The question is which of 13 films that contain calcium has a density of states near the Fermi level of 2.272 states/eV per atom to within 0.020 states/eV per atom. The density of states near the Fermi level is obtained candidate by candidate from PBEsol calculations in VASP. We begin from the mean nearest-neighbour distances obtained in earlier calculations, shown for each candidate in the table that follows.

```
candidate           crystal structure                     film  mean nearest-neighbour distance (Å)
CaMg2(10-10)                 P6_3/mmc                   16.1 Å                                3.213
CaCo2SbAs(101)                      –   7 Å, Sb at the surface                                2.420
CaLaMg2Ag4(110)                     –  10 Å, Ca at the surface                                2.869
Ca2CuO3(010)                     Immm                    5.7 Å                                2.042
CaLaCd2(110)                  Heusler                    5.4 Å                                3.189
CaN2(100)                      I4/mmm                    8.9 Å                                1.614
CaCdPb(10-10)                   P-62m                    6.7 Å                                3.054
Sr3CaZn2P3Br3(110)                  –   9 Å, Zn at the surface                                2.925
CaSb2(010)                       Cmcm                    6.4 Å                                3.066
CaBi2(001)                       Cmcm                   11.3 Å                                3.201
SrCaVO4(001)                        –  13 Å, Ca at the surface                                2.076
Ca2La3(0001)                        –  15 Å, Ca at the surface                                3.651
Ca2N(11-20)                      R-3m                    8.9 Å                                2.264
```

To decide which candidate to try, we rely on earlier results for films that contain calcium, in which those with a larger mean nearest-neighbour distance mostly also have a higher density of states near the Fermi level. CaLaCd2(110) is calculated first, and its density of states near the Fermi level is 0.721 states/eV per atom. That is too low, so the next candidate should have a larger mean nearest-neighbour distance: Ca2La3(0001), with 3.651 Å, which gives 2.285 states/eV per atom. The search is thus finished after two runs, since this crystal is the one we set out to find.